This memo sets out a search for the pressure giving GaInP2 (R3m) a band gap of 0.68 eV within 0.01 eV, using PBEsol calculations in VASP. For this study, calculations are possible at 0, 0.5, 1 and 1.5 GPa and at no other setting.

Starting at 0 GPa, the value obtained is 0.66 eV. The initial run was made at a limit of the range, and its value is below the target. With only one side left to explore, the next run is 1 GPa. The result is 0.72 eV. A straight line through the last two runs suggests 0.33 GPa. The nearest setting that can be used is 0.5 GPa, giving 0.69 eV. The result is within tolerance of the target of 0.68 eV, and the search closes here.